For Na3AsS4 (P-42_1c), we need the biaxial strain in the (100) plane at which its mean nearest-neighbour distance comes to 2.4671 Å within 0.0010 Å. We find it with PBE runs in GPAW. Only the settings -2.4, -1.2, 0, +1.2 and +2.4 % are available for runs.

Starting at -2.4 %, the calculation yields 2.4537 Å. So far the result is too low. Given that stretching a crystal usually moves its atoms apart, -1.2 % is the natural next step, and it gives 2.4590 Å. That moved toward the target without reaching it. Further on, +1.2 % gives 2.4705 Å. The linear estimate from the last two runs is about +0.5 %. At 0 %, the nearest setting available, the result is 2.4650 Å. No setting reaches the target. 0 % and +1.2 % are neighbours, and 2.4671 Å lies between their results, yet neither falls within the tolerance. The closest is 0 %, with 2.4650 Å, and a straight line between the two results meets the target at about +0.5 %.